## Searching over the strain along [1-100] under uniaxial stress for a wanted volume per atom in MnTe (NiAs type)

The question is at what strain along [1-100] under uniaxial stress the volume per atom of MnTe (NiAs type) equals 23.26 Å³, give or take 0.01 Å³. Each run is a PBE calculation in GPAW 26.7.0. Keep in mind that runs are restricted to -1, -0.5, 0, +0.5 and +1 %.

We start at -0.5 % and get 23.11 Å³.

So far the result is too low. We know that stretching a crystal usually gives it more volume. That points to +0.5 %, which gives 23.21 Å³.

Going by a straight line through the last two results, the target should be near +1.00 %. At +1 %, the nearest setting, we get 23.26 Å³.

Good enough. The search is finished.